Among 12 crystals that contain indium, I looked for one with a minimum direct gap of 0.47 eV, give or take 0.04 eV. Each candidate was calculated separately with LDA in FLEUR. Before these calculations, the structures had been relaxed with r2SCAN+D3(BJ), which is another method. These are the candidates, along with their mean atomic mass, which is already known:

```
candidate  structure  mean atomic mass (u)
GaInS2           R3m                    62
GaInS2         P-3m1                    62
In2SeS           R3m                    85
InBPN          P-6m2                    43
InSe        P6_3/mmc                    97
InTe        P6_3/mmc                   121
InSe            C2/m                    97
GaInSeS          R3m                    74
InS         P6_3/mmc                    73
InCuBr4         C2/m                    83
InTe             R3m                   121
InSbS           C2/m                    90
```

The earlier results for crystals that contain indium point to a trend: a higher mean atomic mass mostly goes along with a smaller minimum direct gap. That's what guides the choice here.

I started with GaInS2 (R3m), which gives 0.81 eV.

Since the result is above the target, I picked a crystal with a higher mean atomic mass, In2SeS with 85 u, and got 0.45 eV.

It's within the tolerance, so this is the one. Total: two runs.